# Tuning the work function of WSi2 (I4/mmm) through the thickness of a film with (110) faces

The question addressed by these r2SCAN+SOC calculations in the unnamed code is at which thickness of a film with (110) faces the work function of WSi2 (I4/mmm) equals 4.259 eV, within a tolerance of 0.007 eV. Before these calculations, all structures were relaxed with PBEsol. Only the settings 6.8, 11.3, 15.9 and 20.4 Å were available for the runs.

A first calculation at 15.9 Å returns 4.215 eV. To learn which way the value moves, a second run is made at 20.4 Å, since the result so far is too low. This run gives 4.193 eV. The last step went the wrong way, so the next run is at 11.3 Å, on the other side. It gives 4.258 eV. The value is close enough to the target, and the search ends after three runs.